Using PBEsol in GPAW, we look for the biaxial strain in its plane at which GaTe (single layer) has an electron affinity of 3.836 eV, give or take 0.007 eV. The available settings are -2, -1, 0, +1 and +2 %. Calculations at any other setting cannot be requested.

A first run at +1 % yields 3.857 eV.

Since the result is too high and a single point says nothing about the direction, we add a run at −1 %, which gives 3.786 eV.

Fitting a straight line to the last two runs places the target at about +0.4 %. We take 0 %, the nearest available setting, which yields 3.820 eV.

No available setting meets the tolerance. The neighbouring settings 0 % and +1 % bracket the target of 3.836 eV, yet both miss it. Of these, 0 % comes closest with 3.820 eV. Interpolating linearly between their results puts the target at about +0.4 %.